Which of 12 crystals that contain sulfur has a volume per atom of 23.89 Å³, within 0.30 Å³, is determined by calculating the volume per atom for one candidate at a time with optB88-vdW in SIESTA. Each candidate is listed below with its known mean atomic mass.

```
candidate,mean atomic mass (u)
TiSnSe2S2 (P2/m),65
Be2SeS (P-4m2),32
Cu2HgSnS4 (I-42m),72
Cd5Se2S3 (R3m),82
Hg4As2S (P4/mmm),141
GeSeS (P2/m),61
NbS2 (CdI2 type),52
Zn2CdSe2S (I-4m2),72
Cd2Hg2TeS3 (P3m1),106
CdS (zinc blende),72
Zn4CdSe2S3 (R3m),63
MnBi2S4 (R-3m),86
```

A trend is known from earlier results for crystals that contain sulfur: a higher mean atomic mass mostly goes with a larger volume per atom. It is applied here to guide the choice. For TiSnSe2S2, the first candidate, a volume per atom of 23.29 Å³ is obtained. A higher mean atomic mass is sought because the last value is too low. The candidate Cu2HgSnS4 (72 u) is taken and gives 22.41 Å³. Contrary to the rule of thumb, the value for Cu2HgSnS4 lies further from the target. The mean atomic mass is therefore not the only factor, and the search goes on. As the last value lies below the target, MnBi2S4, with a higher mean atomic mass of 86 u, follows. It yields 24.07 Å³. The crystal sought is thereby found, and no further candidates are examined.